In this exercise, the ionisation energy of 12 films that contain oxygen is calculated candidate by candidate with PBEsol in VASP, until one is found at 7.5 eV within 0.2 eV.

The table below lists the mean nearest-neighbour distance of the candidates, as obtained in earlier calculations.

```
candidate	crystal structure	film	mean nearest-neighbour distance (Å)
LaYO3(11-20)	P-3m1	7.6 Å	2.2142
TiO2(001)	Pnma	18.1 Å	1.8315
SrMg2CO(11-20)	P3m1	3.7 Å	2.1262
La2O3(10-11)	P-3m1	8.9 Å	2.2735
ScAlO3(11-20)	R3c	7.6 Å	1.8963
AlGaO3(001)	C2/m	5.6 Å	1.7800
WPbO4(001)	I4_1/a	8.9 Å	1.9200
TiSiO4(010)	Cmmm	9.4 Å	1.8207
ZnCdO2(010)	Pmc2_1	6.0 Å	1.9638
Ca2SnO4(010)	Pbam	14.5 Å	2.1366
HfO2(110)	I4_1/amd	8.4 Å	1.9719
HfGeO4(010)	Cmmm	6.6 Å	1.9038
```

Among films that contain oxygen, a larger mean nearest-neighbour distance has mostly gone together with a lower ionisation energy in earlier results. We use this tendency to choose among the candidates.

For ScAlO3(11-20), the first candidate, the ionisation energy is found to be 6.6 eV. This is too low, so a crystal with a smaller mean nearest-neighbour distance is taken next: TiSiO4(010), with a mean nearest-neighbour distance of 1.8207 Å. It gives 7.4 eV. The value is within the tolerance of the target, and this crystal is the one sought.